## Search among crystals that contain germanium for a specified band gap

Among 11 crystals that contain germanium, the one with a band gap of 1.363 eV, within 0.090 eV, was sought. The band gap was calculated for one candidate at a time at the WC level with SIESTA.

Earlier calculations provide the formation energy for every candidate. These values are given below.

| candidate | formation energy (eV/atom) |
|---|---|
| GeO2 (Pbcn) | -1.606 |
| TiGe2N4 (R3m) | -0.661 |
| Si4GeC3 (P-43m) | 0.195 |
| Zr2GeSnO8 (Cmm2) | -2.591 |
| CaGeN2 (I-42d) | -0.945 |
| Zr2HfGeS8 (C222) | -1.165 |
| MgGe3O4 (P2_1/m) | -1.491 |
| Si5Ge6Sn (Cm) | 0.040 |
| SiGe (R-3m) | 0.017 |
| ZrTiGe2O6 (I4mm) | -2.352 |
| GeSb2Te2Se2 (I-4m2) | -0.046 |

The choice of the next candidate was based on earlier results for crystals that contain germanium, according to which a higher formation energy is mostly accompanied by a smaller band gap.

Initially, SiGe was calculated, and its band gap was found to be 0.414 eV. A crystal with a lower formation energy was required, since the result was too low. For CaGeN2, with -0.945 eV/atom, the calculation yielded 2.628 eV. A straight line through the last two results put the target at a formation energy of about -0.395 eV/atom. Of the candidates left, TiGe2N4 came nearest, at -0.661 eV/atom, and gave 1.319 eV. With this value, the crystal sought was found, and no further candidates were examined.